Calculations with PBE in VASP determine at which thickness of a film with (11-20) faces the net spin moment per atom of FeCoNi (P3m1) reaches 1.769 μB within 0.005 μB. Calculations are available only at 4, 6, 8 and 10 Å.

A first run at 6 Å gives 1.719 μB.

The value is too low. Since a single run gives no direction, a second run follows at 4 Å, giving 1.772 μB.

The target is met at 4 Å, with 1.772 μB, after two runs.